Calculations with r2SCAN+rVV10 in VASP 6.6.1 are used to search 10 crystals that contain zirconium for one whose minimum direct gap comes to 0.892 eV, allowing a deviation of 0.100 eV, with one candidate calculated at a time.

For each of the candidates, the mean nearest-neighbour distance is known from previous calculations, as summarised in the table that follows.

```
candidate    structure  mean nearest-neighbour distance (Å)
ZrTiPb2O6       P4/mmm                               2.1441
ZrGeO3            I4/m                               1.9201
ZrTiGe2O8        I-4m2                               1.8072
ZrSiO4           I-4m2                               1.8254
Zr3N4            I-43d                               2.0724
ZrO2            Pca2_1                               2.0691
ZrTiI2N2          Pmm2                               2.3422
ZrHfSe2S2           Pm                               2.5846
ZrSe3           P2_1/m                               2.5435
ZrC        zinc blende                               2.2004
```

Among crystals that contain zirconium, a larger mean nearest-neighbour distance has mostly gone together with a smaller minimum direct gap in earlier results, which provides a guide for the search.

Starting with ZrTiPb2O6, the calculation gives a minimum direct gap of 2.019 eV.

The result lies above the target, so the next candidate should have a larger mean nearest-neighbour distance. This is ZrSe3, whose mean nearest-neighbour distance is 2.5435 Å, and it yields 0.896 eV.

It follows that this is the crystal being looked for, found after two runs.